This section searches for the pressure at which VB2 (P6/mmm) has a volume per atom of 7.310 Å³, within 0.020 Å³. The runs use PBEsol in Quantum ESPRESSO 7.5. At present, the runs are limited to 0, 5, 10 and 15 GPa.

At 5 GPa, the starting run gives 7.540 Å³.
It is known that pressure lowers the volume per atom. With the current value too high, the next setting is 15 GPa, and it gives 7.318 Å³.
With the target of 7.310 Å³ met within the tolerance, the search ends.